Aim of this experiment: find, among 15 crystals of three elements, one with a minimum direct gap of 2.7 eV (tolerance 0.1 eV). Method: PBE0@PBE in GPAW, one candidate after the other. The calculations used structures that had first been relaxed with rev-vdW-DF2. The table below lists the mean atomic mass of each candidate, which is already known.

| candidate | structure | mean atomic mass (u) |
|---|---|---|
| Mo2SeS3 | P3m1 | 61 |
| GeIBr | P3m1 | 93 |
| WMoSe4 | Cc | 99 |
| MgSn3O4 | P4mm | 56 |
| MgIn2H8 | P-3m1 | 24 |
| ZnPbS2 | P-6m2 | 84 |
| Mo4Te7S | Pm | 109 |
| Zr2SeS3 | P3m1 | 60 |
| WMo3Te8 | Pmm2 | 124 |
| SnPbO2 | P4mm | 89 |
| Ge2SeS | Pmn2_1 | 64 |
| Pb4SeS3 | Imm2 | 125 |
| Ge2As2Te5 | P-3m1 | 104 |
| AlPN2 | C2/m | 21 |
| Sn2PbO3 | P4/nmm | 82 |

Earlier results for crystals of three elements show that those with a higher mean atomic mass mostly have a smaller minimum direct gap. This guides the choice of the next candidate. We start with ZnPbS2 and obtain a minimum direct gap of 2.5 eV. That is too low, so a crystal with a lower mean atomic mass is next: Sn2PbO3, with a mean atomic mass of 82 u. It gives 2.7 eV. The search is complete: this is the crystal we were after, found after two runs.